For In8Te6SeS (Cmm2), the question is which pressure brings the lattice parameter a to 7.034 Å within 0.006 Å. Calculations with PBE in CP2K 2026.2 were used to find out. Only a fixed set of settings was available for the calculations, namely 0, 1.5, 3 and 4.5 GPa, so the answer has to be one of these.

The first run, at 0 GPa, gives 7.155 Å. It is known that pressure usually shortens the lattice parameters. As the result up to this point was too high, this pointed towards 3 GPa, which gave 7.054 Å. Moving in the same direction but further, to 4.5 GPa, gives 7.036 Å. This lies close enough to the target of 7.034 Å, and the search was therefore stopped after three runs.